## Search among crystals of three elements for a target band gap

The target was a band gap of 4.75 eV, within 0.20 eV, among 9 crystals of three elements. Calculations used PBE+D3 in CP2K 2026.2, one candidate at a time. Before these calculations, the structures were relaxed with PBE. The table below gives the known mean atomic mass of every candidate.

| candidate | mean atomic mass (u) |
|---|---|
| GaInAs2 (P-4m2) | 84 |
| KAg3Se2 (C2/m) | 87 |
| LiInO2 (R-3m) | 38 |
| LuAl3O6 (R3) | 35 |
| GaAlP2 (Cm) | 40 |
| LaCeZn17 (R3m) | 73 |
| GaIn3Sb4 (Cm) | 113 |
| LaLuO3 (C2/m) | 72 |
| Sn4Se5S3 (Cm) | 80 |

Among crystals of three elements, a higher mean atomic mass had mostly gone with a smaller band gap in earlier results. The search used this as a guide, within crystals of three elements only.

First, LaLuO3 was calculated. Its band gap came out as 3.87 eV.

Too low. A lower mean atomic mass was sought, and LiInO2, at 38 u, gave 2.19 eV.

With LiInO2 the result moved away from the target, contrary to the rule of thumb. More than the mean atomic mass was involved, so the search went on. Since the value fell short of the target, LuAl3O6 was chosen for its lower mean atomic mass of 35 u. Its result was 4.82 eV.

This crystal met the target, so the search stopped here.